Among 14 crystals of three elements, one with a Young's modulus of 97.12 GPa (tolerance 2.00 GPa) is sought. The Young's modulus is calculated candidate by candidate using rev-vdW-DF2 in Quantum ESPRESSO.

The volume per atom of each candidate, known from earlier calculations, is listed below.

| candidate | volume per atom (Å³) |
|---|---|
| GaInS2 (Cm) | 22.15 |
| InGeTe3 (P-31m) | 31.90 |
| Ga2TeSe (R3m) | 27.78 |
| Cd3H4O5 (P-3m1) | 10.87 |
| SnPb3O6 (R3) | 16.70 |
| PbIBr (P3m1) | 38.68 |
| As2Te2Se (R-3m) | 26.66 |
| TaWTe4 (P-6m2) | 26.59 |
| MgH2O2 (P-3m1) | 8.12 |
| ZrSeS (P2/m) | 23.96 |
| KZnF3 (cubic perovskite) | 13.57 |
| HfSeS (P3m1) | 23.51 |
| AlBN2 (Pm) | 9.57 |
| AlSiTe (R-3m) | 27.31 |

Among crystals of three elements, a larger volume per atom has mostly gone with a lower Young's modulus in earlier results. The search uses this to pick the next candidate. The first calculation, for PbIBr, gives a Young's modulus of 17.55 GPa. As the result is too low, the search moves to a smaller volume per atom, choosing GaInS2 (22.15 Å³). This gives 52.79 GPa. Since this lies below the target, the next candidate is KZnF3, with a smaller volume per atom of 13.57 Å³. It gives 93.99 GPa. A straight line through the last two results puts the target at a volume per atom of about 12.92 Å³. Of the candidates left, Cd3H4O5 comes nearest (10.87 Å³), and it gives 47.94 GPa. The result for Cd3H4O5 moved away from the target, against the rule of thumb, so the volume per atom is not all that counts. As the result is too low, the search moves to a smaller volume per atom, choosing MgH2O2 (8.12 Å³). This gives 95.95 GPa. At 95.95 GPa, MgH2O2 falls within the tolerance, and the search ends after five runs.